The question for this part of the work was which of 11 point defects in crystals that contain nitrogen reaches a substitution energy of 4.2 eV, within 0.4 eV. We answered it with PBE calculations in VASP, one candidate after another.

Earlier calculations have already given the change in volume per atom for every candidate, and these values are collected in the following table.

```
candidate   crystal structure                                                             defect  change in volume (%)
ZrN                    I4/mmm  Sc-doped, +3% biaxial strain in the (001) plane, cell of 32 atoms                -0.090
Y2Sc3In2N7               Imm2                                         Zr-doped, cell of 28 atoms                -0.577
GaN               zinc blende                                         Sn-doped, cell of 54 atoms                 4.511
Li16Nb2N8O                R-3                                          C-doped, cell of 27 atoms                 2.157
TaN                   WC type                                         Zr-doped, cell of 36 atoms                 0.718
Zr2AlN               P6_3/mmc                                          B-doped, cell of 32 atoms                 1.411
Si2GeN4                    Cc                                         Al-doped, cell of 28 atoms                 0.117
ScN                    I4/mmm  Si-doped, −3% biaxial strain in the (001) plane, cell of 32 atoms                 2.363
Ge3N4                  P6_3/m                                         Sb-doped, cell of 28 atoms                 3.540
HfTiN2                   Cmmm                                          V-doped, cell of 24 atoms                -0.295
GaAl3N4                    Pm                                          O-doped, cell of 32 atoms                 1.054
```

Within point defects in crystals that contain nitrogen, earlier results show the change in volume per atom and the substitution energy rising together for the most part, with a larger change in volume per atom mostly meaning a higher substitution energy, and this informed the order of the search. We began with Sc-doped ZrN and obtained a substitution energy of -0.5 eV. Since the value lay below the target, the next candidate was C-doped Li16Nb2N8O, which has a larger change in volume per atom of 2.157 %, and its calculation returned 4.0 eV. The search therefore stopped with this crystal as the one being looked for.